Task: find the share of Sn replaced by Ti at which SnO2 (Pa-3) has a density of 4.5 g/cm³, within 0.1 g/cm³. The runs use MACE-MPA-0 in MACE. The choice of setting is limited to 0, 25, 50, 75 and 100 %.

The first run is at 0 %. It gives 7.3 g/cm³.

Run one used an end setting and came out too high. That leaves settings on one side only. Next is 25 %, which gives 6.7 g/cm³.

The last step went the right way, but not far enough. The next run is at 75 %, further on. It gives 5.3 g/cm³.

The value moved toward the target but did not reach it. A run further on, at 100 %, gives 4.5 g/cm³.

The value lies within the tolerance, so we stop.